A beginner's guide to choosing among crystals that contain oxygen by Young's modulus

Which of 12 crystals that contain oxygen has a Young's modulus of 43 GPa, within 6 GPa? We calculate the Young's modulus with PBE in the unnamed plane-wave code, one candidate at a time.

Here is the formation energy for each candidate, as found in earlier calculations.

| candidate | structure | formation energy (eV/atom) |
|---|---|---|
| KBa4P3O | I4/mcm | −1.31 |
| Al3GaO6 | R3 | −2.68 |
| BaAu2PbO4 | C2/m | −1.05 |
| AlGaIn2O6 | P-6m2 | −1.96 |
| Zn2SiSnO6 | R3 | −1.76 |
| ZnWO3 | C2/m | −1.61 |
| AlGaIn2O6 | R3 | −1.92 |
| Ba2Hf2S3O3 | Fmmm | −2.50 |
| SrHf2SnO6 | Pmm2 | −2.88 |
| WMoPb2O8 | I-4 | −1.89 |
| ZrTi2Pb3O9 | P4mm | −2.35 |
| NbPO5 | P4/nmm | −2.47 |

Among crystals that contain oxygen, earlier results show that the Young's modulus is mostly lower when the formation energy is higher. This guides our choice of candidate. Starting with Ba2Hf2S3O3, we get a Young's modulus of 158 GPa. We are above the target, so we go to ZnWO3, whose formation energy of −1.61 eV/atom is higher. This gives 133 GPa. Too high. The next candidate should have a higher formation energy, so we take BaAu2PbO4, at −1.05 eV/atom, and get 45 GPa. This lies within the tolerance, so the search ends with this crystal.